## Films that contain oxygen: search for a prescribed band gap

From a set of 9 films that contain oxygen, a crystal with a band gap of 0.371 eV is sought, with a tolerance of 0.090 eV. The band gap is computed for one candidate at a time using LDA in SIESTA. For all candidates, the mean nearest-neighbour distance has already been calculated. The values are collected below.

| candidate | crystal structure | film | mean nearest-neighbour distance (Å) |
|---|---|---|---|
| Mg2ZnSnO4(001) | – | 12 Å, Sn at the surface | 2.08 |
| MgGeO3(001) | Pnma | 5.0 Å | 1.87 |
| Ga2O3(100) | C2/m | 17.9 Å | 1.86 |
| SnO2(100) | rutile | 7.1 Å | 2.04 |
| LiGaO2(010) | Pna2_1 | 9.6 Å | 1.83 |
| Ru2SeO3(100) | – | 9 Å, Se at the surface | 1.99 |
| GeSnO4(100) | Cmmm | 9.8 Å | 1.91 |
| RbLiO(11-20) | P6_3/mmc | 5.1 Å | 2.10 |
| TiO(10-10) | P-62m | 11.4 Å | 1.99 |

Previous calculations on films that contain oxygen show a tendency for the band gap to be smaller when the mean nearest-neighbour distance is larger. This tendency informs the choice of the next candidate.

The first calculation is carried out for TiO(10-10) and yields a band gap of 0.000 eV.

This is too low, so a crystal with a smaller mean nearest-neighbour distance is chosen next: GeSnO4(100), with a mean nearest-neighbour distance of 1.91 Å. It gives 0.419 eV.

With this result the search is complete after two runs. The crystal matches 0.371 eV within the tolerance.